The question was which of 13 crystals that contain cobalt had a volume per atom of 12.5 Å³, within 0.3 Å³. I calculated the volume per atom for one candidate at a time with PBE in VASP. For every candidate the mean atomic mass was already available, as listed below.

| candidate | mean atomic mass (u) |
|---|---|
| Er3Al2Co6 (Im-3m) | 82.7 |
| Co3Pt2Mo5 (P4/mmm) | 104.7 |
| Co2NiIr (P4/mmm) | 92.2 |
| Ti6Co8Ni8Si7 (Fm-3m) | 49.1 |
| HfAl8Co4 (I4/mmm) | 48.5 |
| In3Tl4Co3 (Im-3m) | 133.9 |
| YVCoAg (Amm2) | 76.7 |
| Mn4Ga3Co8Ge (R-3m) | 60.8 |
| ScCo4Si (P-6m2) | 51.5 |
| Nb2CrFeCo8 (P6_3mc) | 63.8 |
| Co3N (P6_322) | 47.7 |
| Pr2AlCo2 (C2/c) | 85.3 |
| Al3CoN (R3m) | 30.8 |

Among crystals that contain cobalt, earlier results showed mean atomic mass and volume per atom mostly rising together: a higher mean atomic mass usually meant a larger volume per atom. This guided the choice.

First I calculated Co3N. Its volume per atom was 9.6 Å³.

That was too low, so I took a crystal with a higher mean atomic mass next: Nb2CrFeCo8, with a mean atomic mass of 63.8 u. It gave 12.3 Å³.

Since that was close enough to 12.5 Å³, this crystal was the one sought.